The ionisation energy across films that contain indium and the search for a desired value

The question is which of 13 films that contain indium has an ionisation energy of 5.4 eV, to within 0.1 eV. The ionisation energy is calculated for one candidate at a time with VASP 6.6.1 at the r2SCAN level. Structural relaxation had been carried out in advance with PBEsol.

The table below lists the band gap of each candidate, taken from calculations carried out previously.

\begin{tabular}{lrrr}
\hline
candidate & crystal structure & film & band gap (eV) \\
\hline
Al5Ga3In2N10(11-20) & – & 8 Å, In at the surface & 1.717 \\
AlIn2P3(11-20) & P3m1 & 8.1 Å & 1.687 \\
In2BSb3(100) & Imm2 & 6.3 Å & 0.171 \\
Al4InP5(11-20) & R3m & 7.8 Å & 1.666 \\
GaIn2As3(010) & Cc & 19.0 Å & 0.842 \\
NbInO4(001) & P2/c & 5.1 Å & 3.159 \\
ScInSeS(11-20) & – & 7 Å, Se at the surface & 1.289 \\
In2SbAs(010) & Cm & 13.4 Å & 0.870 \\
InHO2(100) & Pmn2\_1 & 9.9 Å & 2.207 \\
AlIn2Sb2As(010) & Imm2 & 19.9 Å & 0.765 \\
InP(110) & zinc blende & 12.5 Å & 1.497 \\
InTlSe2(101) & I4/mcm & 10.4 Å & 1.556 \\
Al2InP3(010) & Imm2 & 17.8 Å & 1.303 \\
\hline
\end{tabular}

The choice is guided by earlier results for films that contain indium, in which the ionisation energy is mostly higher where the band gap is larger.

Starting with Al4InP5(11-20), one obtains an ionisation energy of 5.9 eV. This is too high, so a crystal with a smaller band gap is taken next: ScInSeS(11-20), whose band gap is 1.289 eV. It gives 4.9 eV. Joining the last two results by a straight line suggests a band gap near 1.478 eV. Among those left, InP(110) (1.497 eV) is the nearest and gives 5.4 eV. This crystal therefore meets the requirement, and the search is complete.